## Choosing among crystals that contain sodium by their formation energies

We search 13 crystals that contain sodium for a formation energy of -0.381 eV/atom, allowing 0.050 eV/atom. The candidates are calculated one after another with PBE, using VASP 6.6.1. We begin from earlier calculations, which give the following mean nearest-neighbour distance for the candidates.

\begin{tabular}{lrr}
\hline
candidate & structure & mean nearest-neighbour distance (Å) \\
\hline
NaLi3H4 & Pmmm & 2.0527 \\
NaH & rock salt & 2.4147 \\
NaAu2 & cubic Laves & 2.9672 \\
Na3AuCl4 & I4/mmm & 2.8159 \\
NaTe2O6 & Fd-3m & 2.1264 \\
Na6BiSbO8 & P2 & 2.1651 \\
Na4LiH5 & I4/mmm & 2.2437 \\
Na2ZnO2 & Ibam & 2.1325 \\
NaLiIr2O4 & P2/m & 2.1614 \\
NaCu4S3O & P3m1 & 2.1868 \\
KNaGeF6 & F-43m & 2.0105 \\
Na2Mn2BiAs & P4mm & 2.8180 \\
NaCu2AuHg2I8 & F222 & 2.7126 \\
\hline
\end{tabular}

The choice is guided by earlier results for crystals that contain sodium, in which a larger mean nearest-neighbour distance mostly comes with a higher formation energy.

We begin with Na4LiH5. Its formation energy comes out as -0.208 eV/atom.

This is too high, so the next candidate should have a smaller mean nearest-neighbour distance: Na6BiSbO8, with 2.1651 Å. It gives -1.527 eV/atom.

A straight line through the last two results puts the target at a mean nearest-neighbour distance of about 2.2334 Å. Among the remaining candidates, NaCu4S3O comes nearest, with 2.1868 Å, and gives -0.388 eV/atom.

Since this result lies within the tolerance, this crystal is the one sought.